This entry records the search for the biaxial strain in the (001) plane at which the strain normal to the plane of ZnCdCu4Sn2S8 (C2) reaches 1.00 %, within 0.20 %. Each run is an r2SCAN calculation performed in VASP 6.6.1. Calculations are available only at the following settings: -2, -1, +1 and +2 %.

The search begins at +2 %, where the result is -1.61 %.

So far the result is too low. It is known that a crystal that is stretched in a plane usually gets thinner across it. The search therefore moves to -1 %, which yields 0.88 %.

The deviation from the target is within the tolerance, and the search stops here.